This section determines the biaxial strain in its plane at which ZrHfS4 (single layer) attains an ionisation energy of 6.59 eV, with a tolerance of 0.01 eV. All runs use LDA in Quantum ESPRESSO. A separate relaxation with PBEsol supplied the crystal structures. The available runs are limited to -1, 0, +1 and +2 %.

At 0 %, the calculation yields 6.52 eV. The result lies below the target. A single run cannot reveal the trend, so the next run is at -1 %. The value there is 6.44 eV. The last two runs define a straight line. It meets the target at roughly +0.9 %, so the next run is at +1 %. The value is 6.59 eV. The result falls within the tolerance around the target. The search is complete after three runs.

The complete sequence of runs is given in the table that follows. Each row corresponds to one run, in chronological order.

```
strain (%)  ionisation energy (eV)
0                             6.52
-1                            6.44
1                             6.59
```